The aim is to find the biaxial strain in the (0001) plane at which LuMnIn2Ni4 (R-3m) reaches a volume per atom of 15.46 Å³, to within 0.02 Å³. We use PET-OMat-S calculations, run in UPET. Calculations are only available at the following settings: -0.8, 0, +0.8 and +1.6 %.

We start at 0 %, which gives 15.18 Å³. The value so far is too low. Since stretching a crystal usually gives it more volume, the next setting to try is +0.8 %, which gave 15.32 Å³.

Drawing a straight line through the last two results puts the target at about +1.60 %. We run at +1.6 %, the closest setting available, and get 15.46 Å³. This meets the target of 15.46 Å³ within the tolerance, so no further runs are needed.